For TiNbAlC (P-3m1), I want the biaxial strain in the (0001) plane that puts the volume per atom at 14.65 Å³, within 0.03 Å³. The runs use PBE in VASP. I could only run the calculations at -1.5, -0.75, 0, +0.75 and +1.5 %.

The run at 0 % comes first and gives 14.35 Å³. The value so far is too low. Since stretching a crystal usually gives it more volume, I moved to +1.5 %, which gave 14.66 Å³. This falls within the tolerance, so I ended the search.